# The biaxial strain in the (001) plane that gives MgSn5O6 (P4mm) a chosen band gap

This entry finds the biaxial strain in the (001) plane at which the band gap of MgSn5O6 (P4mm) reaches 0.55 eV, within 0.02 eV. Calculations with LDA in GPAW 26.7.0 supply each value. The geometries rest on a prior relaxation with r2SCAN+D3(BJ), a different method from the one used for the values. Runs are possible at 0, +0.75, +1.5 and +2.25 % only.

The initial setting is 0 %, and the result is 0.51 eV. The opening run takes the outermost setting and falls short of the target. No setting lies further out, so the next candidate is +0.75 %. It gives 0.62 eV. The search ends without a match. The results for 0 % and +0.75 %, two adjacent settings, enclose 0.55 eV but both miss the tolerance. Of the two, 0 % comes closest with 0.51 eV. Interpolating linearly between them gives an estimate of about +0.27 %.